**Adjusting the biaxial strain in the (0001) plane to give Ga3SbP2 (P3m1) a chosen volume per atom**

The question here is at which biaxial strain in the (0001) plane the volume per atom of Ga3SbP2 (P3m1) reaches 22.1 Å³, within 0.1 Å³. Calculations with PBEsol in SIESTA answer it. Since the calculations can only be done at -3, -2, -1 and 0 %, the question really comes down to which of these settings gets closest.

I started at -1 %, which gives 22.8 Å³. The current result is too high, and stretching a crystal usually gives it more volume. Putting those two together, the next setting to try was -3 %. It gave 22.1 Å³. That is close enough to 22.1 Å³, so no further runs were needed.